A target volume per atom of 6.81 Å³ for Be2C (antifluorite), within 0.03 Å³, is approached by varying the pressure, with each run computed using RPBE in GPAW. Only the settings 0, 5, 10, 15 and 20 GPa were accessible to the calculations.

The search is started at 0 GPa, where 6.98 Å³ is obtained. Because pressure lowers the volume per atom and the current value was too high, 5 GPa was chosen for the next run, giving 6.81 Å³. The tolerance is therefore satisfied, and the search was completed after two runs.